Search over share of Sb replaced by As for a target formation energy in Al3GaSb3P (Amm2)

To find the share of Sb replaced by As at which the formation energy of Al3GaSb3P (Amm2) comes to -0.4216 eV/atom within 0.0200 eV/atom, we ran PBE calculations in VASP. Only the settings 0, 33.3, 66.7 and 100 % were available for the runs.

A first run was made at 0 % and gave -0.2213 eV/atom. After the first run at the end of the range gave too high a value, the only settings left were on one side of it. We ran 33.3 % next. The result was -0.2860 eV/atom. This moved toward the target without reaching it, so we continued to 66.7 %. The result was -0.3748 eV/atom. The last step went the right way but not far enough, so the next run was at 100 %, further on. It gave -0.4790 eV/atom. Results for 66.7 % and 100 %, two neighbouring settings, enclosed the target of -0.4216 eV/atom. Both lay outside the tolerance, so the search stopped without a match. Of the two, 66.7 % was closer with -0.3748 eV/atom, and a linear estimate put the target at about 82 %.